**Setting the biaxial strain in the (100) plane to reach a chosen mean nearest-neighbour distance in Mo4Te2SeS5 (Cm)**

At which biaxial strain in the (100) plane does the mean nearest-neighbour distance of Mo4Te2SeS5 (Cm) come to 2.4640 Å? We accept results within 0.0009 Å. The calculations use rev-vdW-DF2 in Quantum ESPRESSO. Only the following settings are possible for the runs: -1.5, -0.75, 0, +0.75 and +1.5 %.

We start at 0 %. The result is 2.4725 Å.

The result was too high, so the setting had to change. From physics, stretching a crystal usually moves its atoms apart. This points to -1.5 %, which gave 2.4642 Å. That is close enough to the target of 2.4640 Å. The search stops here.